### The strain along [001] under uniaxial stress at which Al3GaP4 (P-43m) reaches a target volume per atom

For Al3GaP4 (P-43m), we search for the strain along [001] under uniaxial stress that gives a volume per atom of 20.776 Å³ within 0.010 Å³. The calculations use PET-OMat-S in UPET. The available settings are -1.5, -0.75, 0, +0.75 and +1.5 %, and no others.

We start at −0.75 % and obtain 20.832 Å³. The value so far is too high. Since stretching a crystal usually gives it more volume, the next run moves to −1.5 %, which gives 20.776 Å³. The result meets the target within the tolerance, and the search stops after two runs.